**Tuning the density of Bi3SbTe5Se (Cm) by biaxial strain in the (100) plane**

Calculations with PBE+D3(BJ) in VASP 6.6.1 were used to determine the biaxial strain in the (100) plane for which Bi3SbTe5Se (Cm) reaches a density of 7.76 g/cm³, within 0.02 g/cm³. The available runs are restricted to -3, -2, -1 and 0 %, and intermediate settings were not computed.

The first run, at 0 %, gives 7.56 g/cm³.

It is known that stretching a crystal usually lowers its density. As the value so far is too low, the search turned to −2 %, where the result was 7.76 g/cm³.

The result falls within the tolerance, so no further runs are needed. In total the search took two runs.